To find the biaxial strain in the (001) plane that brings the density of CrPdO2 (C2/m) to 7.12 g/cm³ (within 0.02 g/cm³), I ran a series of PBE calculations with VASP 6.6.1. The settings available are -1.5, 0, +1.5 and +3 %. No other values can be run.

I started at 0 %, which gives 6.95 g/cm³.

The value so far is too low. Since stretching a crystal usually lowers its density, the next setting to try is -1.5 %, and that gives 7.11 g/cm³.

That is within the tolerance, so the search stops here.